The question here is at which pressure the mean nearest-neighbour distance of NaF (rock salt) reaches 2.2991 Å, within 0.0030 Å, and we answer it with PBEsol calculations in SIESTA. Keep in mind, though, that runs are possible at 0, 1.5, 3 and 4.5 GPa and nowhere in between.

The first run is at 0 GPa, and it comes out at 2.3213 Å.

What we have so far is too high. Physics helps here: pressure usually brings the atoms closer together. Following that, the next setting is 1.5 GPa, and it gives 2.2987 Å. That is close enough, and with two runs made the search is finished.